**Which of the crystals of three elements has the wanted transverse speed of sound**

Out of 14 crystals of three elements, we want the one with a transverse speed of sound of 2.727 km/s, within 0.100 km/s. Calculations use PET-OMat-S in UPET 0.3.1 and treat one candidate at a time. From earlier calculations we have the following values of volume per atom for the candidates.

```
candidate	volume per atom (Å³)
Sc2InN3 (P-3m1)	12.02
LuNiSb (half-Heusler)	20.40
MnCoNi2 (C2/m)	11.33
Pd3Sn2Sb2 (Cm)	21.53
Sc3SnC (Pm-3m)	18.65
Ta3NbN4 (Imm2)	10.79
TaCrN2 (P3m1)	11.97
RbSnBr3 (cubic perovskite)	40.59
La2GaIn (P4/mmm)	28.96
TiWSi4 (F222)	13.87
TaFeO4 (Cmcm)	13.47
TaVC2 (R-3m)	10.19
ZnCdF4 (I4_1/a)	13.19
ZrWN2 (Imm2)	11.22
```

Among crystals of three elements, a larger volume per atom has so far mostly gone with a lower transverse speed of sound. This guides the choice of the next candidate.

We start with TaVC2 and obtain 4.172 km/s.

The value exceeds the target, so Pd3Sn2Sb2, with a larger volume per atom of 21.53 Å³, comes next and gives 1.661 km/s.

From the last two results, a linear estimate gives a volume per atom of about 16.72 Å³. Among the crystals not yet calculated, Sc3SnC is closest with 18.65 Å³. Its result is 4.101 km/s.

Drawing a straight line through the last two results, we expect the target at a volume per atom of roughly 20.27 Å³. We take LuNiSb (20.40 Å³) and obtain 2.654 km/s.

This crystal matches the target of 2.727 km/s, and the search ends after four runs.